We have 14 crystals of space group C2/m. We want one with a density of 2.209 g/cm³, give or take 0.300 g/cm³. Each candidate is calculated in turn, using PBE in the unnamed code.

We already know the mean atomic mass for every candidate. Here it is:

| candidate | mean atomic mass (u) |
|---|---|
| GeSn2Te4 | 117.21 |
| Fe3CoGe4 | 64.62 |
| Bi2Se3 | 130.97 |
| Bi2Te3 | 160.15 |
| Sb2Te4O | 109.99 |
| Ca | 40.08 |
| TaAl2O5 | 39.36 |
| AlNi | 42.84 |
| Mn | 54.94 |
| AlH | 13.99 |
| Br | 79.90 |
| Sb | 121.76 |
| GeSn2N2 | 67.61 |
| Pb | 207.20 |

We can use a trend seen in crystals of space group C2/m. Those with a higher mean atomic mass mostly have a higher density.

Candidate one is TaAl2O5, with a result of 5.843 g/cm³. Above the target, so the next candidate should have a lower mean atomic mass. AlH, at 13.99 u, gives 2.084 g/cm³. This crystal is the one we were looking for.